The formation energy of 8 crystals of space group P2 is to be calculated with PBE in VASP, one candidate at a time, until one meets −2.76 eV/atom within 0.10 eV/atom.

Earlier calculations provide the mean nearest-neighbour distance for every candidate, as summarised below.

```
candidate   mean nearest-neighbour distance (Å)
ZrSiO4                                     1.72
ZrSiGeO6                                   1.71
HfSiGeSe6                                  2.36
HfSiGeTe6                                  2.60
ZrHfTiWSi8                                 2.58
HfSiGeO6                                   1.70
Hf2SiSnO8                                  1.92
HfSiGeS6                                   2.20
```

Since earlier results for crystals of space group P2 show a larger mean nearest-neighbour distance mostly accompanying a higher formation energy, the search among them relied on this tendency.

Starting with ZrHfTiWSi8, the calculated formation energy is −0.45 eV/atom. The value exceeds the target, so the next candidate has a smaller mean nearest-neighbour distance. This is Hf2SiSnO8, with 1.92 Å, and it gives −2.76 eV/atom. That places it within the tolerance, and the search concludes after two runs.